For BaS (rock salt), the biaxial strain in the (110) plane giving a minimum direct gap of 2.28 eV, within 0.01 eV, is located through revTPSS calculations in VASP. Runs are possible only at -2.4, -1.6, -0.8 and 0 %.

The search begins at 0 %, with a result of 2.38 eV. The first run already used a setting at the end of the range, and its value came out too high. That leaves only the settings on one side of it, so the next run uses −0.8 %. It gives 2.33 eV. A linear estimate from the last two runs puts the target at about −1.60 %. The run at −1.6 %, the closest setting, gives 2.28 eV. This is close enough to 2.28 eV. The search is complete.